At which pressure does the mean nearest-neighbour distance of CdS (zinc blende) reach 2.518 Å, within 0.004 Å? This is answered by calculations with r2SCAN in GPAW. The possible settings for a run are limited to 0, 2, 4 and 8 GPa, so the answer has to be found among these values.

Run 1 is made at 0 GPa. It gives 2.543 Å. The value so far is too high. Since pressure usually brings the atoms closer together, the next run moves to 4 GPa, which gives 2.495 Å. Assuming a straight-line dependence through the last two runs, the target would be met at about 2.1 GPa. At 2 GPa, the nearest available setting, the result is 2.517 Å. The result lies close enough to the target of 2.518 Å, and the search stops after three runs.